Which share of Se replaced by S gives SnPbSe2 (P4/mmm) a volume per atom of 26.10 Å³? A deviation of up to 0.10 Å³ is accepted. The volume per atom is calculated with PET-OMAD-S in UPET. Runs are possible only at 0, 25, 50, 75 and 100 %.

The first run, at 25 %, gives 26.74 Å³. This is too high. With a single run the direction is unknown, so we test 50 % and get 26.08 Å³. The target is 26.10 Å³, and this result lies within the tolerance. We stop here.